Target: a density of 2.66 g/cm³ ± 0.01 g/cm³ for Mg3BN3 (P4/mmm). The setting varied is biaxial strain in the (001) plane, and each run is a PBEsol calculation in SIESTA. The available settings are limited to -2, -1, 0, +1 and +2 %.

The search begins at 0 %, which yields 2.74 g/cm³.

The value so far is too high. Since stretching a crystal usually lowers its density, the next run used +1 %, which gave 2.70 g/cm³.

A straight line through the last two runs reaches the target at about +2.0 %. The nearest available setting is +2 %, which gives 2.66 g/cm³.

As this is close enough to the target of 2.66 g/cm³, no further runs were needed.